The bulk modulus of CdTe (zinc blende) depends on the share of Cd replaced by Zn. Runs with PBEsol in VASP 6.6.1 are used to find where it comes to 41.71 GPa, within 0.50 GPa. Runs can only be done at 0, 25, 50, 75 and 100 %. Nothing in between is available.

The first run, at 25 %, gives 43.58 GPa. The value is above the target. To find the direction, a second run is made at 0 %, giving 41.49 GPa.

This meets the tolerance, which ends the search after two runs. Linear interpolation between the runs places an exact 41.71 GPa near 2.6 %.